Setting the strain normal to the plane of AlB3N4 (P-4m2) by adjustment of the biaxial strain in the (110) plane

To find the biaxial strain in the (110) plane that brings the strain normal to the plane of AlB3N4 (P-4m2) to 0.900 % within 0.200 %, a series of GFN1-xTB calculations was run in tblite. Calculations are, however, available only at -3, -1.5, +1.5 and +3 %, so the answer must be drawn from these settings alone.

A first calculation at +1.5 % produces −1.004 %.

Because a crystal that is stretched in a plane usually gets thinner across it, a value that is too low indicates which side of the range to explore. The next run, at −1.5 %, yields 1.017 %.

With the target met to within the tolerance, nothing further is required.

An interpolation between the calculated points puts the exact value of 0.900 % at roughly −1.33 %.